The question here is which of the 11 crystals that contain yttrium comes to a maximum zone-centre phonon frequency without LO shift of 1414 cm⁻¹, to within 20 cm⁻¹. Calculations are done one candidate at a time, with PET-OMat-S in UPET 0.3.1.

For each candidate, the mean nearest-neighbour distance is already known from earlier calculations and is given here.

| candidate | mean nearest-neighbour distance (Å) |
|---|---|
| Y2BiSb (R-3m) | 3.1230 |
| YSc4B2N7 (Cm) | 1.8737 |
| YHg (CsCl type) | 3.2262 |
| YP (rock salt) | 2.8360 |
| YScIn2N4 (I-4m2) | 2.2860 |
| Ba4Y2ScAlSe10 (Cm) | 2.7748 |
| Y2AlCo2As (P4mm) | 2.5911 |
| YScGaN3 (P3m1) | 2.2646 |
| Y3Al2InN6 (P31m) | 2.0406 |
| YSn2Pb (P4/mmm) | 3.3746 |
| YPtSn (half-Heusler) | 2.8825 |

The choice was guided by earlier results for crystals that contain yttrium: where the mean nearest-neighbour distance is larger, the maximum zone-centre phonon frequency without LO shift is mostly lower.

Starting with Y2BiSb, the calculated maximum zone-centre phonon frequency without LO shift is 165 cm⁻¹. As the result falls short of the target, the next candidate has a smaller mean nearest-neighbour distance. YSc4B2N7 (1.8737 Å) yields 1401 cm⁻¹. The search ends with this crystal, whose result is within the tolerance.